This section searches for the pressure at which NaCoO2 (R-3m) has a mean nearest-neighbour distance of 2.000 Å, within 0.004 Å. The runs use revPBE in GPAW. The data set covers 0, 5, 10, 15 and 20 GPa and no intermediate settings.

First, at 0 GPa: 2.071 Å. The value so far is too high. Since pressure usually brings the atoms closer together, the next run uses 10 GPa, which gives 2.031 Å. A straight line through the last two runs reaches the target at about 17.8 GPa. The nearest available setting is 20 GPa, which gives 2.001 Å. With the target of 2.000 Å met within the tolerance, the search ends.